The aim is to find the share of Ta replaced by Nb at which the density of TaGe2 (P6_222) reaches 8.3 g/cm³, within 0.2 g/cm³. Calculations with PET-MAD-S 1.6 in UPET answer this. Calculations could be carried out at 0, 33.3, 66.7 and 100 % and at no other settings.

At 0 %, the calculation yields 11.3 g/cm³. Since the first setting lies at one end of the range, a result that is too high leaves only one side open. The search moves to 66.7 %. This run gives 9.2 g/cm³.

A linear estimate from the last two points puts the target near 95 %. We run at 100 %, the closest setting available. The result is 8.2 g/cm³. The tolerance is met, and the search stops after three runs.